Screening crystals that contain selenium for a target Young's modulus

Among 10 crystals that contain selenium, the aim is a Young's modulus of 64 GPa within 1 GPa. Candidates are calculated one after another with MACE-MPA-0+D3(BJ) in MACE. Known values of formation energy, from earlier calculations, are collected in the table below for all candidates.

| candidate | formation energy (eV/atom) |
|---|---|
| Ba2SeSO6 (Pm) | -2.2929 |
| Y4As2Se3 (P-6m2) | -1.3918 |
| Cd4Hg4Te6SeS (Pmm2) | -0.2617 |
| CdPbSeS (R3m) | -0.5887 |
| Al5AgSe8 (F-43m) | -0.7678 |
| GaInSeS (P-6m2) | -0.5649 |
| ScSiSe3 (R-3) | -1.1080 |
| Bi3SbTe4Se2 (Pm) | -0.2834 |
| Zr2Se3S (P3m1) | -1.4252 |
| Sn3Se5S (Cm) | -0.4349 |

In earlier results for crystals that contain selenium, those with a higher formation energy were mostly the ones with a lower Young's modulus. This is used to pick the next candidate.

1. A first calculation, for Al5AgSe8, yields a Young's modulus of 59 GPa.
2. For ScSiSe3, chosen for its lower formation energy of -1.1080 eV/atom after a result that was too low, the calculation gives 58 GPa.
3. Against the rule of thumb, ScSiSe3 moved the result away from the target. Clearly the formation energy is not the only factor, and the search goes on. Since the result is too low, the next candidate has a lower formation energy. Zr2Se3S, with -1.4252 eV/atom, gives 56 GPa.
4. With Zr2Se3S, the result moved away from the target, so factors other than the formation energy play a part. The search goes on. The next candidate, Ba2SeSO6, has a lower formation energy (-2.2929 eV/atom), as the last result was too low. It gives 65 GPa.

This is the crystal that was looked for, and the search ends here.